Searching crystals that contain aluminium for a wanted effective electron mass

The task: among 12 crystals that contain aluminium, find one with an effective electron mass of 0.08 mₑ, within 0.02 mₑ. Each candidate takes a PBEsol calculation in GPAW 26.7.0, run one after another.

Earlier calculations give the band gap of each candidate:

```
candidate           band gap (eV)
CsAlSiO4 (P1)               4.029
Al2GaInO6 (R3)              3.103
AlGaInAs3 (Pm)              0.385
MgZnAl4O8 (F-43m)           4.367
YAlS3 (R32)                 1.672
AlBiO4 (P3_221)             1.241
Al3In2P4N (Cm)              0.618
SrZrAl2O6 (P4/mmm)          1.733
Al5Sb2As3 (Imm2)            0.682
LiAl2AgTe4 (I-4)            1.778
Li4Al3GaC4 (P-43m)          0.958
TaAlO4 (Cmmm)               1.838
```

Among crystals that contain aluminium, a larger band gap mostly goes with a larger effective electron mass, according to earlier results. This helps us choose.

We start with Li4Al3GaC4. Its effective electron mass comes out as 0.35 mₑ.

Since the value is too high, the next candidate has a smaller band gap: AlGaInAs3 with 0.385 eV, giving 0.03 mₑ.

A straight line through the last two results puts the target at a band gap of about 0.475 eV. Of the crystals left, Al3In2P4N (0.618 eV) comes nearest, and it gives 0.16 mₑ.

The search ends here without a match. From the results so far and the search rule, the crystal we want should have a band gap between 0.385 eV and 0.618 eV, but none of the untried candidates falls in that range. The closest result was that of AlGaInAs3, at 0.03 mₑ.